**ZnSe (wurtzite): lattice parameter c against pressure**

At which pressure does the lattice parameter c of ZnSe (wurtzite) reach 6.51 Å, to within 0.01 Å? Calculations with PBEsol in VASP answer this. The available settings are 0, 1, 2, 3 and 4 GPa, and no others.

First run at 0 GPa: the result is 6.54 Å.

2 GPa is tried next because the value so far is too high and pressure usually shortens the lattice parameters. The result is 6.48 Å.

A straight line through the two latest points meets the target at roughly 1.0 GPa. Next is 1 GPa, the nearest available, giving 6.51 Å.

This lies close enough to the target of 6.51 Å, and the search stops after three runs.